This report tracks a search: we vary the pressure for Ba2CdGeO5 (Pmm2) until its volume per atom reaches 15.6 Å³ within 0.2 Å³, calculating with PBE in VASP 6.6.1. We restrict the search to 0, 3, 6 and 12 GPa, since the setup allows runs at these settings only.

The first run, at 3 GPa, gives 16.7 Å³. The result so far is too high. Since pressure lowers the volume per atom, the search moves to 6 GPa, which gives 16.2 Å³. A straight line through the last two runs reaches the target at about 9.6 GPa. The nearest available setting is 12 GPa, and it gives 15.3 Å³. Neither 6 GPa nor 12 GPa reaches the tolerance, although 15.6 Å³ lies between their results. The search therefore stops with 12 GPa as the nearest setting, giving 15.3 Å³, and estimates by a straight line that the target falls at about 10.0 GPa.